The aim is to find which of 12 crystals that contain aluminium has a shear modulus of 36.55 GPa, to within 3.00 GPa. The shear modulus is calculated with PET-MAD-S 1.6+D3(BJ) in UPET, one candidate at a time. The table below gives the volume per atom of each candidate, taken from earlier calculations.

```json
[
  {"candidate": "Al2Ga2InAs5", "structure": "Cm", "volume per atom (Å³)": 23.5},
  {"candidate": "Al2Ga2InN5", "structure": "Cm", "volume per atom (Å³)": 11.6},
  {"candidate": "Sc4AlGa2InN8", "structure": "Cm", "volume per atom (Å³)": 10.5},
  {"candidate": "AlGaInP3", "structure": "P3m1", "volume per atom (Å³)": 21.8},
  {"candidate": "Al3GaIn2N6", "structure": "P31m", "volume per atom (Å³)": 12.1},
  {"candidate": "Al6As5P", "structure": "P3m1", "volume per atom (Å³)": 22.2},
  {"candidate": "Al2Ga2InP5", "structure": "Cm", "volume per atom (Å³)": 21.0},
  {"candidate": "AlAuSeS", "structure": "Cc", "volume per atom (Å³)": 22.3},
  {"candidate": "Al2InBi3", "structure": "I-4m2", "volume per atom (Å³)": 33.7},
  {"candidate": "Al2InSb3", "structure": "I-4m2", "volume per atom (Å³)": 30.7},
  {"candidate": "Al3As2P", "structure": "Cm", "volume per atom (Å³)": 21.8},
  {"candidate": "AlGa2In3P6", "structure": "Cm", "volume per atom (Å³)": 22.6}
]
```

Previous work on crystals that contain aluminium shows that a larger volume per atom usually goes with a lower shear modulus. Within crystals that contain aluminium, this serves as a guide when choosing which candidate to calculate.

The first calculation, for Al3As2P, yields 42.71 GPa. Since the result exceeds the target, AlGa2In3P6 is chosen next for its larger volume per atom of 22.6 Å³. Its value is 37.74 GPa. The search ends with AlGa2In3P6, whose value of 37.74 GPa meets the target of 36.55 GPa.